The search looked for a minimum direct gap of 1.02 eV, within 0.10 eV, among 9 crystals of space group Pm. Each candidate was calculated in turn in VASP at the PBEsol level.

Values of mean nearest-neighbour distance from earlier calculations were available for all candidates and are given below.

```
candidate      mean nearest-neighbour distance (Å)
Al2GaInSe6                                  2.3988
BaCaHf2O6                                   2.1492
Pb4SeS3                                     2.9367
Li4MgZnSiGeO8                               1.7977
Zn3CdO4                                     1.9905
BaCaZrHfO6                                  2.1404
Mg2Hg2TeSe3                                 2.6349
GaIn2BN4                                    1.8072
Zr3HfSe8                                    2.6826
```

Earlier results for crystals of space group Pm showed that those with a larger mean nearest-neighbour distance mostly had a smaller minimum direct gap, and this guided the choice of candidates.

The calculation for Li4MgZnSiGeO8, the starting candidate, gave 3.80 eV. The result was too high, so a crystal with a larger mean nearest-neighbour distance was taken next: Mg2Hg2TeSe3, whose mean nearest-neighbour distance is 2.6349 Å. It gave 0.16 eV. Taking a linear estimate through the two latest results, the target corresponded to a mean nearest-neighbour distance of about 2.4371 Å. Al2GaInSe6 came nearest with 2.3988 Å and gave 0.76 eV. Too low. The search moved to a smaller mean nearest-neighbour distance and chose BaCaHf2O6, at 2.1492 Å, which gave 3.76 eV. After four runs, the search ended without a match. The results so far and the rule that guided the search placed the mean nearest-neighbour distance of the wanted crystal between 2.1492 Å and 2.3988 Å, but none of the untried candidates fell in that range. The closest result was that of Al2GaInSe6, at 0.76 eV.